Using VASP with PBE, runs at several values of the biaxial strain in the (001) plane are made until the volume per atom of LiZnP (half-Heusler) is within 0.05 Å³ of 16.04 Å³. Runs are available only at the following settings: -2, -1, 0, +1 and +2 %.

Starting at 0 %, the calculation gives 15.84 Å³. The value so far is too low. Since stretching a crystal usually gives it more volume, the next setting to try is +2 %, and it gives 16.31 Å³.

The last two runs, joined by a straight line, give an estimate of about +0.9 %. The next run therefore goes to +1 %, the nearest available setting, giving 16.07 Å³. That is within the tolerance, so the search ends here.